### Search for the biaxial strain in the (0001) plane at which SiC (wurtzite) reaches a given maximum zone-centre phonon frequency without LO shift

Goal: a maximum zone-centre phonon frequency without LO shift of 842.8 cm⁻¹ for SiC (wurtzite), within 1.0 cm⁻¹, by varying the biaxial strain in the (0001) plane. All runs use r2SCAN in GPAW. Only the settings -0.75, 0, +0.75 and +1.5 % are available for runs.

The search starts at +1.5 % with a result of 832.4 cm⁻¹. Result of the first run, at the edge of the range: too low. The search therefore moves to the only side left and runs +0.75 %, obtaining 838.8 cm⁻¹. Drawing a straight line through the last two runs puts the target at about +0.28 %. The run at 0 %, nearest to it, gives 845.8 cm⁻¹. No setting meets the tolerance. 0 % and +0.75 % are neighbours whose results bracket 842.8 cm⁻¹, and the closer of the two is 0 % at 845.8 cm⁻¹. Linear interpolation places the target near +0.32 %.